Question: which of 11 crystals of three elements has a minimum direct gap of 0.72 eV, within 0.10 eV? Method: r2SCAN in VASP 6.6.1, one candidate per run. The mean nearest-neighbour distances of the candidates come from earlier calculations. They are as follows.

| candidate | mean nearest-neighbour distance (Å) |
|---|---|
| KTcSe4 (I4_1/a) | 2.45 |
| HfWO5 (Pmn2_1) | 1.89 |
| Zn6Te5S (P31m) | 2.52 |
| ZnBeO2 (I-42d) | 1.74 |
| AlGa3P4 (Pmm2) | 2.36 |
| TiMnO3 (R3c) | 1.92 |
| YIn4N5 (I4/m) | 2.29 |
| CaCN2 (P6_3/mmc) | 1.54 |
| HfPb2Se4 (I4/mmm) | 2.67 |
| LiSbTe2 (P-3m1) | 3.05 |
| GeSn5N8 (F-43m) | 2.06 |

Within crystals of three elements, the minimum direct gap is mostly smaller where the mean nearest-neighbour distance is larger. Earlier results show this trend. It guides which candidate comes next. The first run is for ZnBeO2. Its minimum direct gap is 3.36 eV. This is too high. A crystal with a larger mean nearest-neighbour distance is next: HfPb2Se4, with 2.67 Å. It gives 0.70 eV. The crystal meets the target. No further candidates are needed.